Searching crystals of space group Cmc2_1 for a wanted minimum direct gap

Question: which of these 11 crystals of space group Cmc2_1 reaches a minimum direct gap of 2.72 eV, within 0.09 eV? We answer it with rev-vdW-DF2 in VASP, one candidate per run.

Earlier calculations give the mean nearest-neighbour distance of each candidate. The table lists them.

| candidate | mean nearest-neighbour distance (Å) |
|---|---|
| ZnGeO2 | 1.9099 |
| AsN | 1.9121 |
| ClF3 | 1.7144 |
| MgGeO2 | 1.9432 |
| ZrGeTe4 | 2.7611 |
| GePbO2 | 1.9958 |
| SnO | 2.1618 |
| ScHO2 | 1.5435 |
| Ge4TeSe3 | 2.6083 |
| SnTe | 2.9534 |
| SiTe | 2.4704 |

This rule holds for crystals of space group Cmc2_1 in earlier results: if the mean nearest-neighbour distance is larger, the minimum direct gap is mostly smaller. It guides the search. The first candidate is SnO. The calculation gives 1.67 eV. This is too low. So we pick a crystal with a smaller mean nearest-neighbour distance: ClF3, with 1.7144 Å. It gives 2.71 eV. So this crystal is the one we wanted. We stop.